Here we search for the biaxial strain in the (100) plane that gives ThSbTe (P4/nmm) a density of 8.839 g/cm³, to within 0.010 g/cm³. The calculations are done with SevenNet-0, using SevenNet. The settings available to us are limited to -2, -1, 0, +1 and +2 %, so the search has to stay within these values.

Our first calculation is at +1 %, and the result is 8.777 g/cm³. At this point the result is too low. Here a basic fact helps us: stretching a crystal usually lowers its density. Following it, we choose -1 % for the next run and obtain 8.887 g/cm³. If we draw a straight line through the last two results, it meets the target at roughly -0.1 %. We take the closest available setting, 0 %, and get 8.833 g/cm³. We have reached 8.839 g/cm³ within the tolerance, and the search ends here.